# Finding the biaxial strain in the (100) plane that gives KLaSn2O6 (P4/mmm) the strain normal to the plane we want

Our task is to find the biaxial strain in the (100) plane at which KLaSn2O6 (P4/mmm) has a strain normal to the plane of -0.455 %, within 0.090 %. We shall do this by running PBEsol calculations in VASP. Each calculation has to use one of the settings listed here: -1.6, -0.8, +0.8 and +1.6 %.

At +1.6 %, the first run comes out at -0.882 %. At the moment the value is too low. It helps to recall that a crystal that is stretched in a plane usually gets thinner across it. Following this, we choose +0.8 %, and the result is -0.452 %. That falls within the tolerance, and the search is complete.